### Adjusting biaxial strain in the (001) plane to reach a set volume per atom for TiNbGe4 (F222)

Task: find the biaxial strain in the (001) plane at which the volume per atom of TiNbGe4 (F222) reaches 16.13 Å³, within 0.03 Å³. Calculations use CHGNet 0.3.0 in the chgnet package. Runs can only be made at the following settings: -4.5, -3, -1.5 and 0 %.

At 0 %, the first calculation yields 16.38 Å³.

The result so far is too high, and stretching a crystal usually gives it more volume. On that basis the search continues with -1.5 %, which returns 16.11 Å³. This is within tolerance of the target, and the search ends.